I tried to determine the share of In replaced by Y at which In2O3 (Pbcn) reaches a mean nearest-neighbour distance of 2.196 Å, allowing a deviation of 0.005 Å. All runs were done with r2SCAN+D3(BJ) in the unnamed code. I could only run the calculations at 0, 25, 62.5, 75 and 100 %.

At 0 %, where I began, the value came out as 2.137 Å.
The starting setting was already at the limit of the range, and the value was too low, so only one direction was left to search. The run with 62.5 % gave 2.175 Å.
From a linear estimate based on the last two runs, the target should be at about 97 %. I ran the closest available setting, 100 %, and got 2.230 Å.
A straight line through the last two runs reaches the target at about 77 %. The nearest setting I could use was 75 %, and it gave 2.196 Å.
That is close enough to the target of 2.196 Å, and the search ended after four runs.